Among 13 crystals of the WC type, we seek one whose maximum zone-centre phonon frequency without LO shift equals 351 cm⁻¹ within 10 cm⁻¹, evaluating the candidates one after another with PET-MAD-S 1.6 in UPET 0.3.1. The table below gives the mean nearest-neighbour distance of each candidate, taken from earlier calculations.

```
candidate,mean nearest-neighbour distance (Å)
CuIr,2.63
MoP,2.46
ZrAl,2.97
ZrGa,2.93
AlCu,2.57
RuMo,2.69
AgSb,2.98
TaP,2.53
TaN,2.22
NbC,2.28
MgZn,2.84
AuRu,2.79
YZr,3.34
```

Earlier results for crystals of the WC type show that those with a larger mean nearest-neighbour distance mostly have a lower maximum zone-centre phonon frequency without LO shift, and this guided the choice of candidates.

The first candidate is MgZn, whose maximum zone-centre phonon frequency without LO shift comes out as 259 cm⁻¹. The value falls short of the target, so the next candidate has a smaller mean nearest-neighbour distance. This is AlCu, with 2.57 Å, and it gives 313 cm⁻¹. From the last two results, a linear estimate suggests a mean nearest-neighbour distance of about 2.38 Å. Among the remaining crystals, MoP (2.46 Å) lies nearest and gives 370 cm⁻¹. A straight line through the last two results puts the target at a mean nearest-neighbour distance of about 2.50 Å. Of the remaining candidates, TaP comes closest (2.53 Å), and it gives 357 cm⁻¹. The search thus ends with this crystal as the one that was sought.